The maximum zone-centre phonon frequency without LO shift of SiO2 (rutile) is to be brought to 916.5 cm⁻¹, within 3.0 cm⁻¹, by choosing the biaxial strain in the (001) plane. Calculations use PBEsol in Quantum ESPRESSO. Only the settings 0, +0.8, +1.6 and +2.4 % are available for calculation.

Run 1 is at +1.6 % and gives 896.2 cm⁻¹. The value is too low. The direction is not yet known, so a further run is made at 0 %. It yields 926.5 cm⁻¹. The last two runs, joined by a straight line, point to about +0.53 %. The closest available setting, +0.8 %, gives 910.8 cm⁻¹. The search stops at the neighbouring settings 0 % and +0.8 %. The target of 916.5 cm⁻¹ lies between the two results. Neither of them is within the tolerance. We report +0.8 % as the closest, with 910.8 cm⁻¹. A straight-line estimate between the two gives about +0.51 %.